The question considered here is which of 13 crystals of space group C2/c that contain nitrogen reaches a band gap of 1.8 eV to within 0.1 eV. Calculations in Quantum ESPRESSO 7.5 with PBE address it, candidate by candidate.

Each candidate is listed below together with its mean atomic mass, which is already known.

```
candidate,mean atomic mass (u)
Sc2GaN3,34
Y2InN3,56
Mg3In2N4,40
Zr2NbN3,53
Mg3Al2N4,20
Zr2HfCN2,67
Ca3Sc2N4,30
Mg3Ga2N4,30
WMoN2,77
Sc2AlN3,26
Hf3NbN4,86
Mg3Sc2N4,24
Ca3Al2N4,26
```

For crystals of space group C2/c that contain nitrogen, previous results suggest that the mean atomic mass and the band gap tend to move in opposite directions: those with a higher mean atomic mass mostly have a smaller band gap. This serves as a guide in the present search.

For Mg3Ga2N4, the first crystal considered, the band gap comes out as 1.4 eV.

The result is below the target, which points to a crystal with a lower mean atomic mass. For Mg3Sc2N4, with a mean atomic mass of 24 u, the value obtained is 1.8 eV.

This crystal is therefore the one that was sought, and the search ends after two runs.